At what strain along [010] under uniaxial stress does the band gap of Mg6SO5 (P2/m) come to 1.52 eV, give or take 0.01 eV? This search answers the question with LDA calculations run in SIESTA. All calculations start from structures previously relaxed with PBEsol. Runs are available at -2.25, -1.5, -0.75 and 0 % and at no other settings.

The first run, at -1.5 %, gives 1.61 eV. Since the result is above the target and one run gives no direction, we add a run at -0.75 %, which yields 1.69 eV. Fitting a straight line through the last two runs, we expect the target near -2.34 %. The closest setting available is -2.25 %, and there the result is 1.52 eV. The result is close enough to the target of 1.52 eV, and no further runs are needed.